Which of 17 crystals of two elements has a maximum zone-centre phonon frequency without LO shift of 342.4 cm⁻¹, within 20.0 cm⁻¹? The maximum zone-centre phonon frequency without LO shift is calculated with LDA in SIESTA 5.4.2, one candidate at a time. For every candidate the mean atomic mass is available beforehand:

```
candidate             mean atomic mass (u)
NiW (P4/mmm)                        121.27
SrAu5 (P6/mmm)                      178.75
Li2O (antifluorite)                   9.96
HfIr3 (Cu3Au type)                  188.79
HfSe2 (P6_3/mmc)                    112.14
TaTe2 (R-3m)                        145.38
TaP (WC type)                       105.96
Sb2Te3 (R-3m)                       125.26
Li3Sb (P4/mmm)                       35.65
MgO (P4/nmm)                         20.15
PbSe (Cmcm)                         143.09
CuI (P4/nmm)                         95.22
Ni3Se2 (R32)                         66.80
RhSi (P2_13)                         65.50
LiCl (rock salt)                     21.20
Cu2Ag (cubic Laves)                  78.32
Pd2Si (antifluorite)                 80.31
```

The candidates are crystals of two elements. Earlier results for crystals of two elements indicate that a higher mean atomic mass mostly comes with a lower maximum zone-centre phonon frequency without LO shift, and this guides which candidate is tried.

A first calculation for Cu2Ag yields 369.6 cm⁻¹.

The result exceeds the target. Next is CuI, whose mean atomic mass is higher at 95.22 u, and it gives 182.1 cm⁻¹.

Linear estimate: a mean atomic mass of about 80.77 u. The nearest remaining candidate, Pd2Si (80.31 u), gives 338.3 cm⁻¹.

This crystal is the one that was looked for. No further candidates are checked.